# Finding a target density among crystals that contain vanadium

Among 13 crystals that contain vanadium, we want one whose density is 3.7 g/cm³, within 0.2 g/cm³. The density is calculated for each candidate in turn, with PBE in SIESTA. The mean atomic mass of each candidate is already known and is listed below.

```
candidate  structure  mean atomic mass (u)
MgVPCl        P4/mmm                 35.42
VMo2N3         P-6m2                 47.48
V2CO            R-3m                 32.47
VCo2Sn       Heusler                 71.88
TaVS5           I4mm                 56.03
TiNbV2Si8       Pmm2                 38.94
VO2         fluorite                 27.65
VC         rock salt                 31.48
VPO4            Cmcm                 24.32
YVCoAg          Amm2                 76.66
HfTiNbVO8         Cm                 41.52
TaVCN         P4/mmm                 64.48
V3Si           Pm-3n                 45.23
```

Earlier results for crystals that contain vanadium show that a higher mean atomic mass mostly goes with a higher density. We use that to guide the choice.

Starting with TiNbV2Si8, we get a density of 4.6 g/cm³.

That is too high, so we move to a crystal with a lower mean atomic mass: VC, at 31.48 u. It gives 5.8 g/cm³.

The result for VC moved away from the target, against the rule of thumb, so mean atomic mass is clearly not the whole story. We carry on. Since the value is too high, we try VPO4, which has a lower mean atomic mass of 24.32 u. Result: 3.7 g/cm³.

This is the crystal we were looking for, so the search stops after three runs.